Calculations with WC in GPAW were made for one candidate after another, to find among 11 crystals with the half-Heusler structure one with a Young's modulus of 178 GPa within 4 GPa. The following table gives the mean nearest-neighbour distance of the candidates, as found in earlier calculations.

```json
[
  {"candidate": "ZrCoAs", "mean nearest-neighbour distance (Å)": 2.502},
  {"candidate": "ZrNiSn", "mean nearest-neighbour distance (Å)": 2.629},
  {"candidate": "HfNiSn", "mean nearest-neighbour distance (Å)": 2.618},
  {"candidate": "HfInAu", "mean nearest-neighbour distance (Å)": 2.770},
  {"candidate": "ScPdAs", "mean nearest-neighbour distance (Å)": 2.626},
  {"candidate": "TiInAu", "mean nearest-neighbour distance (Å)": 2.709},
  {"candidate": "ScNiBi", "mean nearest-neighbour distance (Å)": 2.671},
  {"candidate": "ScNiP", "mean nearest-neighbour distance (Å)": 2.434},
  {"candidate": "HfNiGe", "mean nearest-neighbour distance (Å)": 2.513},
  {"candidate": "ScPdP", "mean nearest-neighbour distance (Å)": 2.571},
  {"candidate": "ZrCoP", "mean nearest-neighbour distance (Å)": 2.445}
]
```

Among crystals with the half-Heusler structure, a larger mean nearest-neighbour distance had mostly gone with a lower Young's modulus in earlier results, and the candidates were chosen accordingly. The first candidate, TiInAu, gave a Young's modulus of 122 GPa. Since the value was below the target, the search moved to a smaller mean nearest-neighbour distance with HfNiSn, at 2.618 Å, which gave 210 GPa. From the last two results, a straight line gave a mean nearest-neighbour distance of roughly 2.651 Å for the target. ScNiBi, with 2.671 Å, was nearest among those left and gave 151 GPa. A straight line through the last two results put the target at a mean nearest-neighbour distance of about 2.647 Å. Of the remaining candidates, ZrNiSn (2.629 Å) came nearest and gave 199 GPa. The search ended without a match. From the results so far and the rule that guided the search, the wanted crystal was expected to have a mean nearest-neighbour distance between 2.629 Å and 2.671 Å, but none of the untried candidates fell in that range. The closest result was that of ZrNiSn, at 199 GPa.